The band gap of Mg4CdTeS4 (R3m) should reach 0.821 eV within 0.020 eV. The biaxial strain in the (0001) plane is varied to find the point. Method: PBE+D3(BJ), program: SIESTA. The crystal structures were relaxed beforehand with PBE. Calculations can be done for -2, -1, 0, +1 and +2 % and for no other settings.

Starting point: 0 %. Result: 0.693 eV. The value lies below the target. A second run at -1 % should show the direction. It gives 0.603 eV.

By a straight line through the last two results, the target lies near +1.4 %. +1 % is the closest setting available. It yields 0.775 eV. Drawing a straight line through the two latest runs points to about +1.5 %. So the next run is at +2 %, which gives 0.852 eV. +1 % and +2 % are adjacent settings. Their results bracket the target of 0.821 eV. Neither lies within the tolerance. The nearer one is +2 %, giving 0.852 eV. The target would be reached at about +1.6 % on a straight line between them.